### Choosing the strain along [010] under uniaxial stress for ScAl2GaN4 (Pm) to reach a set band gap

The question here is at which strain along [010] under uniaxial stress the band gap of ScAl2GaN4 (Pm) reaches 2.867 eV, within 0.007 eV. We answer it with WC calculations in ABINIT 10.8.3. These calculations start from structures that had previously been relaxed with PBEsol. The available settings for this search are 0, +0.75, +1.5 and +2.25 %, so the answer has to be taken from these alone.

We begin at 0 %, which yields 2.997 eV. With the first run at the extreme setting and its value too high, there is no room to move outward. The search proceeds with +0.75 % and obtains 2.953 eV. Based on a linear estimate through the last two runs, the target should lie at about +2.22 %. At +2.25 %, the nearest available setting, the result is 2.865 eV. This is within the tolerance of the target, so the search ends here.